From 9 crystals that contain iodine, a crystal is to be identified whose band gap is 3.9 eV, within 0.2 eV. The band gap is obtained one candidate at a time from PBE+D3(BJ) calculations in the unnamed code. Earlier calculations provide the volume per atom for every candidate, as shown below.

| candidate | structure | volume per atom (Å³) |
|---|---|---|
| AgI2 | CdI2 type | 30.7 |
| CdI2 | P-3m1 | 35.5 |
| LaI3 | Cmcm | 38.0 |
| AgI | zinc blende | 34.3 |
| AgI | wurtzite | 34.4 |
| PbI2 | CdI2 type | 41.8 |
| CrI3 | R-3 | 30.0 |
| KI | NiAs type | 43.1 |
| CsI | CsCl type | 47.6 |

Earlier results for crystals that contain iodine show that those with a larger volume per atom mostly have a larger band gap. This guides the choice of candidates.

The search begins with AgI (wurtzite). Its band gap is calculated to be 1.4 eV. The result lies below the target. The next choice is therefore KI, whose volume per atom of 43.1 Å³ is larger. Its result is 3.9 eV. As this agrees with the target value of 3.9 eV within the tolerance, this crystal is the one sought.